## Search over biaxial strain in its plane for a target band gap of GeSb2Te4 (single layer)

The band gap of GeSb2Te4 (single layer) was to be brought to 0.48 eV, within 0.01 eV, by choice of the biaxial strain in its plane. The runs used HSE06@PBE in GPAW 26.7.0. Relaxation of the structures had been done with PBEsol, ahead of the calculations listed here. The set of settings was fixed in advance at 0, +0.75, +1.5 and +3 %, so runs could be made at these values only.

The search began at 0 %, which gave 0.67 eV. With the first run already at the end of the available settings and its result too high, only one side was left to search. The run at +1.5 % followed and gave 0.58 eV.

A straight line through the last two runs reached the target at about +3.17 %. The nearest setting available, +3 %, gave 0.48 eV. This was close enough to 0.48 eV, and the search was closed after three runs.